To determine the biaxial strain in the (001) plane that gives LiIn2CuTe4 (I-4) a mean nearest-neighbour distance of 2.6449 Å (within 0.0010 Å), I performed calculations with PBEsol in the unnamed code. Calculations are available only at the following settings: 0, +1, +2 and +3 %.

A first calculation at 0 % yields 2.6381 Å. The search has so far produced a value that is too low. As stretching a crystal usually moves its atoms apart, the setting to try next is +2 %. Its result is 2.6529 Å. The straight line through the previous two results meets the target near +0.9 %. I chose +1 % as the closest setting and obtained 2.6454 Å. The result falls within the tolerance, and three runs were enough to reach it.